Among 12 crystals that contain carbon, one is sought whose effective hole mass lies within 0.060 mₑ of 0.783 mₑ. Each candidate is calculated in turn with r2SCAN in VASP. Geometries were taken from a prior relaxation with PBE.

For each candidate, the minimum direct gap is already available from previous calculations, as follows.

```
candidate,minimum direct gap (eV)
SiCO4 (C222_1),7.066
Zr2Si3C5 (R3m),0.532
ZrSiC2 (P3m1),1.023
Ca4SeCI2 (C2/m),1.211
Al2CS (R3m),2.179
Al4C3 (R-3m),2.384
Sn2CO6 (C2),2.539
Si2GeCO8 (P3),4.715
Si3CO8 (C2/m),3.648
Si4GeC5 (I-4m2),1.943
Li3LaSeC (P3m1),2.030
Ti2Si3C5 (R3m),0.977
```

Earlier work on crystals that contain carbon shows that a larger minimum direct gap is mostly found together with a larger effective hole mass, and this is used to direct the search.

Candidate 1: Ca4SeCI2. Result: 2.067 mₑ. Above target. Next: Zr2Si3C5, smaller minimum direct gap (0.532 eV). Result: 0.239 mₑ. Joining the two latest results by a straight line places the target near a minimum direct gap of 0.734 eV. Ti2Si3C5, with 0.977 eV, is the nearest remaining candidate and yields 0.600 mₑ. A straight line through the last two results puts the target at a minimum direct gap of about 1.203 eV. Of the remaining candidates, ZrSiC2 (1.023 eV) comes nearest, and it gives 0.820 mₑ. That identifies the crystal in question, and the search stops here.